**Finding the biaxial strain in the (11-20) plane at which Li2TaNbO6 (R3) has the desired effective hole mass**

The aim is to find the biaxial strain in the (11-20) plane at which the effective hole mass of Li2TaNbO6 (R3) comes to 2.037 mₑ, within 0.010 mₑ. Calculations with PBEsol in VASP are used for this. Only the settings 0, +0.75, +1.5 and +2.25 % are available for runs.

A first run is made at +0.75 %. It gives 1.937 mₑ. The value is too low, but a single run does not indicate the direction. A second run at 0 % gives 2.041 mₑ. This value meets the tolerance, and no further runs are needed.